**Band gap of GeO2 (rutile) as a function of thickness of a film with (101) faces**

This entry determines the thickness of a film with (101) faces at which the band gap of GeO2 (rutile) reaches 1.70 eV, within 0.03 eV, using PBE calculations in GPAW. All structures were first relaxed with r2SCAN. Runs exist for 4.8, 7.3, 9.7 and 12.1 Å only.

A first calculation at 4.8 Å returns 3.57 eV.

Too high a value at the very first setting, which lies at one end of the range, leaves settings on one side only. Of these, 7.3 Å is tried next and gives 2.19 eV.

A further step in the same direction, to 9.7 Å, returns 1.76 eV.

The direction was right but the step too small. At 12.1 Å, further on, the result is 1.69 eV.

After four runs, the setting 12.1 Å meets the target of 1.70 eV with a result of 1.69 eV.